# Searching crystals that contain germanium for a target maximum zone-centre phonon frequency without LO shift

The task is to find, among 14 crystals that contain germanium, a crystal with a maximum zone-centre phonon frequency without LO shift of 209 cm⁻¹, within 30 cm⁻¹. Each candidate is calculated in turn with r2SCAN in the unnamed plane-wave code.

From earlier calculations we already know the mean nearest-neighbour distance of each candidate:

```
candidate	mean nearest-neighbour distance (Å)
HfGe2SnO8 (I-4)	1.83
Hg2GeSnAs4 (I-4)	2.53
Ge7Pb (Pmm2)	2.49
GaInGeO4 (R3m)	2.00
TiGeO4 (I-4m2)	1.89
ThGeTe (I4/mmm)	3.10
Si7GeC8 (Pm)	1.89
ZnGeAs2 (I-42d)	2.45
HfNbGe2 (P4/mmm)	2.66
K2GeF6 (P-3m1)	2.03
TiGeO4 (Cmmm)	1.91
GeO2 (P3_221)	1.74
Sr2SiGeO6 (Fm-3m)	1.99
Ta2SiGe (Pmm2)	2.67
```

We let earlier results for crystals that contain germanium guide the choice. In those, the ones with a larger mean nearest-neighbour distance mostly have a lower maximum zone-centre phonon frequency without LO shift.

The search begins with K2GeF6, which gives 611 cm⁻¹. Since the result is above the target, we pick a crystal with a larger mean nearest-neighbour distance, namely HfNbGe2 (2.66 Å). It gives 251 cm⁻¹. The last two results, joined by a straight line, call for a mean nearest-neighbour distance of about 2.73 Å. We take Ta2SiGe, the nearest remaining match at 2.67 Å, and get 372 cm⁻¹. With Ta2SiGe, the result went the wrong way, so the mean nearest-neighbour distance clearly is not the whole story. We keep searching. We need to come down, so we try a larger mean nearest-neighbour distance: ThGeTe at 3.10 Å, which gives 189 cm⁻¹. With this result within the tolerance, we have found our crystal after four runs in total.